Let us find the biaxial strain in the (110) plane at which MnIr (P4/mmm) reaches a density of states near the Fermi level of 1.091 states/eV per atom, to within 0.007 states/eV per atom. We try settings one at a time, calculating each with SIESTA at the PBE level. The available settings are limited to -2.4, -1.2, 0, +1.2 and +2.4 %.

The first run, at 0 %, gives 1.050 states/eV per atom. That is too low. From one run we cannot tell which way to go, so we try +2.4 % next. It gives 1.136 states/eV per atom. Drawing a straight line through the last two points, we expect the target near +1.1 %. We run the closest setting, +1.2 %, and get 1.090 states/eV per atom. This is within the tolerance, so the search ends here.